The biaxial strain in the (001) plane needed for a given in-plane stress of ZrHfSn2S8 (C2/m)

For ZrHfSn2S8 (C2/m), the question is which biaxial strain in the (001) plane gives an in-plane stress of 1.50 GPa, with a tolerance of 0.20 GPa. The runs use PBEsol in VASP 6.6.1. Calculations are available only at -2.4, -1.2, +1.2 and +2.4 %.

Starting at -2.4 %, the result is -2.57 GPa.

So far the value is too low. It is known that more stretching needs more tensile stress, and this points to -1.2 % as the next setting. The calculation there gives -1.23 GPa.

By a linear estimate from the last two runs, the target lies at about +1.2 %. The closest setting that can be used is +1.2 %, and it gives 1.02 GPa.

The last step helped but fell short, so +2.4 %, further on, comes next. It yields 1.96 GPa.

Neither +1.2 % nor +2.4 % gives a result within the tolerance, even though they are neighbours and the target of 1.50 GPa lies between their results. The closer one is +2.4 %, at 1.96 GPa. A straight-line estimate puts the target at about +1.8 %.

The table below lists all of these runs in the order in which they were made.

```
strain (%),in-plane stress (GPa)
-2.4,-2.57
-1.2,-1.23
1.2,1.02
2.4,1.96
```